Calculations with PET-MAD-S 1.6, performed in UPET, are used to find the strain along [100] under uniaxial stress that brings the mean nearest-neighbour distance of ZrHfAs2P2 (Pm) to 2.641 Å within 0.001 Å. Only the settings -2.4, -1.2, 0, +1.2 and +2.4 % could be sampled in the runs.

The search is started at 0 %, which yields 2.637 Å. Because stretching a crystal usually moves its atoms apart, and the current value is too low, the search was moved to +2.4 %. There, 2.645 Å was obtained. Assuming a linear dependence between the last two points, the target would be reached at about +1.2 %. At +1.2 %, the nearest setting available, 2.642 Å is obtained. The value of 2.642 Å at +1.2 % lies within the tolerance, so the search is concluded after three runs.